Which of 13 single layers has an electron affinity of 5.2 eV, within 0.1 eV? Electron affinity is calculated one candidate at a time with LDA in Quantum ESPRESSO. Geometries come from an earlier relaxation with r2SCAN. From earlier calculations, the candidates have the following band gaps.

| candidate | band gap (eV) |
|---|---|
| AlTe | 1.384 |
| Mo2TeSe2S | 1.365 |
| ZrSn3S8 | 0.605 |
| NbS2Cl2 | 1.642 |
| NbS2Br2 | 1.574 |
| PtSnSe4 | 0.739 |
| BiBrO | 2.306 |
| TiS3 | 0.166 |
| AlGaTe2 | 1.261 |
| NbS2I2 | 1.449 |
| B2SbN | 0.172 |
| HfSn3S8 | 0.663 |
| Hf2Se3S | 0.699 |

For single layers, earlier results link a larger band gap mostly to a smaller electron affinity, which guides the next choice.

First candidate: Mo2TeSe2S, electron affinity 4.1 eV.

The value lies below the target, and a candidate with a smaller band gap is taken: ZrSn3S8 (0.605 eV), which gives 6.2 eV.

Linear estimate from the last two results: band gap about 0.967 eV. Closest remaining is PtSnSe4, at 0.739 eV, giving 4.9 eV.

By a straight line through the last two points, the target lies near 0.708 eV in band gap. Hf2Se3S (0.699 eV) is nearest and gives 5.2 eV.

That meets the target. The search ends with this crystal after four runs.